We wish to determine the share of Sb replaced by As for which Al2Ga2InSb5 (Cm) has a lattice parameter b of 4.2532 Å, allowing a tolerance of 0.0200 Å. Each trial is a calculation with PBE, carried out in VASP 6.6.1. Runs may be carried out at 0, 20, 60, 80 and 100 %, and at no other settings.

The first run, at 80 %, gives 4.1924 Å. This value is too low. One run alone cannot show which way to go, so we next calculate at 100 %, with the result 4.1195 Å. Drawing a straight line through the two most recent points, we expect the target at roughly 63 %. The closest setting we can use is 60 %. It gives 4.2611 Å. This agrees with the target within the tolerance, and the search concludes.